The question is which of 14 crystals of space group Pmmm that contain tungsten has a volume per atom of 16.743 Å³, within 0.200 Å³. The volume per atom is calculated for one candidate at a time with PBE in CP2K.

For all candidates the mean atomic mass is known in advance:

| candidate | mean atomic mass (u) |
|---|---|
| Zr2TaWSi4 | 82.45 |
| Ta3WO8 | 71.22 |
| Ti3WSi4 | 54.97 |
| CrW3O12 | 49.72 |
| W3SO12 | 48.47 |
| TaW2Mo | 161.15 |
| NbWMo2Ge8 | 87.47 |
| TiNbW2O8 | 53.04 |
| W3TeO12 | 54.44 |
| CoRuWMo | 109.95 |
| W2SiGeO8 | 49.70 |
| RuWO4 | 58.15 |
| TaNbW2 | 160.38 |
| IrWO4 | 73.34 |

Among crystals of space group Pmmm that contain tungsten, the mean atomic mass and the volume per atom have mostly risen together in earlier results: where the mean atomic mass is higher, the volume per atom is usually larger. The search uses this as a guide.

I start with TiNbW2O8, which gives 11.345 Å³.

Below target. The next choice is TaNbW2, with a higher mean atomic mass of 160.38 u, giving 16.882 Å³.

That matches the target of 16.743 Å³, and the search stops after two runs.